### Finding the biaxial strain in the (001) plane that gives Hf3Ti5N8 (P2/m) the wanted density

We want to find the biaxial strain in the (001) plane at which Hf3Ti5N8 (P2/m) has a density of 8.60 g/cm³, within 0.02 g/cm³. The runs are done with PET-OMat-S in UPET. Keep in mind that calculations are available only at 0, +1, +2 and +3 %, so the answer has to be one of these settings.

Starting at 0 %, we find 8.80 g/cm³. So far the result is too high. Recall that stretching a crystal usually lowers its density. Following that, we try +1 % next and obtain 8.69 g/cm³. The linear estimate through the last two runs is about +1.8 %. At +2 %, the nearest setting available, the result is 8.59 g/cm³. This meets the target of 8.60 g/cm³ within the tolerance, so no further runs are needed.